Let us ask at what biaxial strain in the (0001) plane the maximum zone-centre phonon frequency without LO shift of InN (wurtzite) equals 540 cm⁻¹, allowing a tolerance of 1 cm⁻¹. The answer comes from calculations with PBEsol, made in VASP. For this question the available settings are 0, +1, +2 and +3 %, and the answer must be drawn from among them.

We begin at 0 % and obtain 560 cm⁻¹. The first run used a setting at one end of the available range, and its value came out too high. Only the settings on one side of it therefore remain, and the next is +1 %, which gives 550 cm⁻¹. A straight line through the last two points meets the target at about +2.0 %. The nearest available setting, +2 %, yields 541 cm⁻¹. That is within the tolerance, and the search stops here.